This section finds the share of Mg replaced by Cd at which MgZnSeS (P3m1) has a mean nearest-neighbour distance of 2.4091 Å, within 0.0010 Å. The runs use PBE+D3(BJ)+U in VASP. Runs are available only at 0, 33.3, 66.7 and 100 %.

Starting at 100 %, the value is 2.4385 Å. Too high a result at the end of the range leaves only one direction open. The first run gave such a result. The next run therefore uses 66.7 %. It yields 2.4279 Å. A linear estimate from the last two runs puts the target near 8 %. The closest available setting is 0 %, which gives 2.4095 Å. This meets the target of 2.4091 Å within the tolerance. The search is complete.